I looked for the biaxial strain in the (001) plane that brings the density of GeSnO3 (C2/m) to 5.925 g/cm³, within 0.004 g/cm³, using r2SCAN+rVV10 in VASP and trying one setting after another. Runs are possible only at -1.5, -0.75, 0, +0.75 and +1.5 %, so that is the set of settings to choose from.

The first setting was 0 %, with a result of 5.890 g/cm³. Since the value was too low and stretching a crystal usually lowers its density, the sensible next step was -1.5 %. It gave 5.927 g/cm³. Since this lies within the tolerance, the search was complete after two runs.